Runs with Stillinger-Weber in LAMMPS 22 Jul 2025 are used to determine the biaxial strain in the (001) plane at which Cd2SeS (P-4m2) has a strain normal to the plane of 1.1 %, within 0.2 %. Results can only be obtained for -3, -1.5, +1.5 and +3 %.

The first run, at -3 %, gives 2.3 %. At this stage the result is too high. It is known that a crystal that is stretched in a plane usually gets thinner across it, so the search moved to -1.5 %, which gave 1.2 %. This lies within the tolerance, so the search ends here.